The goal is a minimum direct gap of 1.6 eV, within 0.2 eV, and the candidates are 12 crystals of space group P3m1. Calculations with r2SCAN in VASP are done for one candidate at a time. The structures used here come from an earlier relaxation with PBE. The table below lists the mean atomic mass of each candidate, which is already known.

| candidate | mean atomic mass (u) |
|---|---|
| SiSnC2 | 43 |
| Al8Sb3As2P3 | 51 |
| ZrSi3O8 | 25 |
| LuY2ScO6 | 49 |
| Na3Li3Bi2 | 63 |
| LuYO3 | 62 |
| BeCdTeSe | 82 |
| ScAl3N4 | 23 |
| GaInBN3 | 40 |
| Ba2TeO | 105 |
| ScGa2N3 | 38 |
| Si4GeC5 | 25 |

Earlier results for crystals of space group P3m1 show that those with a higher mean atomic mass mostly have a smaller minimum direct gap. This guides the choice of candidates.

We start with SiSnC2, which gives 1.9 eV. This is too high, so the next candidate has a higher mean atomic mass: LuY2ScO6, whose mean atomic mass is 49 u. It gives 4.6 eV. With LuY2ScO6, the value moved away from the target despite the rule of thumb, so the mean atomic mass is not the whole story. The search carries on from here. Since the value is too high, the next choice is Ba2TeO, with a higher mean atomic mass of 105 u. The result is 1.6 eV. With this result, the search for a crystal near 1.6 eV is complete.